Defect formation energy as the selection criterion among carbon vacancies

This search looked for a defect formation energy of 2.65 eV, within 0.09 eV, among 12 carbon vacancies. The defect formation energy was computed candidate by candidate with r2SCAN in the unnamed plane-wave code. Each candidate's maximum shift of a host atom, as obtained in earlier calculations, is given in the following table.

| candidate | crystal structure | defect | max. shift of a host atom (Å) |
|---|---|---|---|
| Zr2Ta5C7 | C2/m | C vacancy (site 2 of 4), cell of 27 atoms | 0.111 |
| Ti8C5 | R-3m | C vacancy (site 1 of 3), cell of 25 atoms | 0.070 |
| TaNb3C3 | R3m | C vacancy (site 1 of 3), +1.5% biaxial strain in the (0001) plane, cell of 27 atoms | 0.080 |
| Si9GeC2 | Cm | C vacancy (site 1 of 2), cell of 23 atoms | 1.814 |
| WMo2C3 | P-6m2 | C vacancy (next to 6 Mo), cell of 23 atoms | 0.029 |
| Ti3WC2 | Ima2 | C vacancy (next to 4 Ti and 2 W), cell of 23 atoms | 0.089 |
| Si3Ge2SnC2 | P3m1 | C vacancy (next to 3 Si and 1 Sn), cell of 31 atoms | 0.628 |
| HfTi2CN2 | Imm2 | C vacancy, cell of 29 atoms | 0.139 |
| ZnAl3C3 | R3m | C vacancy (next to 3 Al and 3 Zn), cell of 27 atoms | 0.259 |
| Nb2WSi3C6 | P3m1 | C vacancy (site 5 of 6), cell of 47 atoms | 0.276 |
| Ti3WC4 | R-3m | C vacancy (next to 3 Ti and 3 W), cell of 31 atoms | 0.075 |
| Si2GeSnC2 | I-4m2 | C vacancy, cell of 29 atoms | 0.310 |

The choice of candidates followed a trend seen in earlier results for carbon vacancies: where the maximum shift of a host atom was larger, the defect formation energy was mostly lower. First, the C vacancy in Si2GeSnC2 was calculated. Its defect formation energy came out as 0.16 eV. Since the value fell short of the target, the C vacancy in WMo2C3 was chosen for its smaller maximum shift of a host atom of 0.029 Å. Its result was 2.63 eV. The match was found here, after two runs.